A wanted volume per atom for Sn (P6_3/mmc) by adjusting the biaxial strain in the (11-20) plane

At which biaxial strain in the (11-20) plane does the volume per atom of Sn (P6_3/mmc) reach 35.363 Å³, within 0.070 Å³? Runs with PBE in Quantum ESPRESSO 7.5 answer this. The available settings are -3, -2, -1 and 0 %. No other setting can be run.

The first run, at 0 %, gives 36.803 Å³. It is known that stretching a crystal usually gives it more volume. Because the current value is too high, the next run used −1 % and obtained 36.303 Å³.

Drawing a straight line through the last two results puts the target near −2.9 %. The run at −3 %, the nearest setting, gives 35.361 Å³. That result is within the tolerance, and the search stops after three runs.